# TiNbRu2 (Heusler): adjusting pressure to reach a given density

We looked for the pressure that brings the density of TiNbRu2 (Heusler) to 9.938 g/cm³ (tolerance 0.030 g/cm³), calculating with r2SCAN in GPAW. Only 0, 5, 10 and 15 GPa can be used as settings for the runs.

We started at 5 GPa, which gives 9.586 g/cm³. At this stage the value is too low. Given that pressure raises the density, the next setting is 10 GPa, at 9.765 g/cm³. Drawing a straight line through the last two results suggests about 14.8 GPa. The nearest setting we can use is 15 GPa, giving 9.934 g/cm³. Close enough to 9.938 g/cm³, so the search is complete.